The aim was to find, among 12 crystals that contain lead, a crystal with a transverse speed of sound of 2.498 km/s within 0.070 km/s. Calculations used PBE in CP2K 2026.2, one candidate after another. Earlier calculations give the mean nearest-neighbour distance of every candidate. These values are listed below.

| candidate | mean nearest-neighbour distance (Å) |
|---|---|
| PbS (NiAs type) | 3.028 |
| SnPb6Te7 (R-3) | 3.256 |
| ZnPb (CsCl type) | 3.192 |
| HfNiPb (half-Heusler) | 2.705 |
| SnPb4Te5 (I4/mmm) | 3.257 |
| PbSbPO6 (P312) | 1.879 |
| CsPbCl3 (cubic perovskite) | 3.119 |
| Ba2TiPbO6 (Fm-3m) | 2.210 |
| Sc3PbB (Pm-3m) | 2.535 |
| HfPbO3 (cubic perovskite) | 2.243 |
| Sr5Pb3 (I4/mmm) | 3.775 |
| Pb4Se3S (Pm-3m) | 3.099 |

Among crystals that contain lead, a larger mean nearest-neighbour distance mostly goes with a lower transverse speed of sound, according to earlier results. This trend guided the search. We began with SnPb4Te5, which gives 1.840 km/s. The value is too low. The next candidate, HfNiPb, has a smaller mean nearest-neighbour distance of 2.705 Å and gives 2.469 km/s. The result is within the tolerance, so the search ends with this crystal after two runs.